At which biaxial strain in the (0001) plane does the volume per atom of Sc2InN3 (P-3m1) attain 11.811 Å³, within a tolerance of 0.020 Å³? This question is addressed by LDA calculations in the unnamed plane-wave code. Runs could be performed exclusively at 0, +1, +2 and +3 %, and no intermediate settings were considered.

We begin at 0 %, which gives 11.312 Å³.

The current value is too low. As stretching a crystal usually gives it more volume, the appropriate next setting is +1 %, for which the calculation returned 11.476 Å³.

A straight line through the last two runs reaches the target at approximately +3.0 %. The nearest available setting, +3 %, gives 11.802 Å³.

This value lies within the tolerance, and the search therefore ends after three runs.